### Adjusting the pressure to set the density of ZrTiO4 (R-3m)

Using PBEsol in VASP 6.6.1, we seek the pressure for which the density of ZrTiO4 (R-3m) comes to 5.714 g/cm³, allowing a tolerance of 0.010 g/cm³. Because the runs could be performed only at 0, 1.5, 3 and 6 GPa, the search for the wanted value is restricted to these settings.

At 1.5 GPa, the initial run gives 5.660 g/cm³. The value so far was too low. Because pressure raises the density, the next run used 6 GPa, which gave 5.754 g/cm³. A linear estimate from the last two runs points to about 4.1 GPa, so we run at 3 GPa, the closest available setting, and obtain 5.692 g/cm³. Between 3 GPa and 6 GPa, two neighbouring settings, the result crosses 5.714 g/cm³, but neither value is close enough to count. The best available is 3 GPa, which gives 5.692 g/cm³. Interpolating linearly between the two suggests that the target would be met at about 4.1 GPa.